Target: a strain normal to the plane of 0.982 % for MnB (Cmcm), within 0.100 %, to be reached by adjusting the biaxial strain in the (010) plane. Runs use PBEsol in the unnamed code. Runs are possible only at -1.6, -0.8, +0.8 and +1.6 %.

The first run, at +1.6 %, gives -0.889 %. Next run: -0.8 %, chosen because the value is too low and a crystal that is stretched in a plane usually gets thinner across it. It gives 0.497 %.

By a straight line through the last two points, the target lies at about -1.64 %. The run at -1.6 %, the closest setting available, gives 1.035 %. The search ends with this run, as the result lies within the tolerance.

Runs described so far, listed in the order made:

```
strain (%)  normal strain (%)
1.6                    -0.889
-0.8                    0.497
-1.6                    1.035
```